# Finding the pressure that gives FeC5O5 (C2/c) a specified lattice parameter c

For FeC5O5 (C2/c), the pressure is sought at which the lattice parameter c equals 8.492 Å within a tolerance of 0.030 Å. The calculations are done with r2SCAN+D3(BJ) in the unnamed code. Runs are possible at 0, 1.5, 3 and 4.5 GPa, and at no intermediate or other setting.

The first run, at 0 GPa, gives 9.097 Å. The result so far is too high, and since pressure usually shortens the lattice parameters, the setting 1.5 GPa is the appropriate next step. It gives 8.770 Å. Taking the last two runs and assuming a straight line, the target is expected near 2.8 GPa. The nearest possible setting is 3 GPa, and it gives 8.604 Å. Drawing a straight line through the last two points puts the target near 4.0 GPa. The next run is therefore made at 4.5 GPa, the nearest available setting, and gives 8.487 Å. The result agrees with the target of 8.492 Å within the tolerance, so the search is complete after four runs.

The runs described above are listed in the table below, in the order in which they were carried out.

\begin{tabular}{lr}
\hline
pressure (GPa) & c (Å) \\
\hline
0 & 9.097 \\
1.5 & 8.770 \\
3 & 8.604 \\
4.5 & 8.487 \\
\hline
\end{tabular}